We seek the biaxial strain in the (001) plane at which the maximum zone-centre phonon frequency without LO shift of C (diamond) reaches 1258.8 cm⁻¹ within 3.0 cm⁻¹, using calculations with vdW-DF-cx in VASP. Calculations are available only at 0, +1.2, +2.4 and +3.6 %.

The first run, at 0 %, gives 1298.0 cm⁻¹. The first run used an extreme setting and gave a value above the target, so only settings on one side remain. The next is +1.2 %, which gives 1278.4 cm⁻¹.

A linear estimate from the last two runs puts the target at about +2.4 %. The nearest setting available is +2.4 %, which gives 1258.9 cm⁻¹. The result matches the target of 1258.8 cm⁻¹ within tolerance, and no further runs are needed.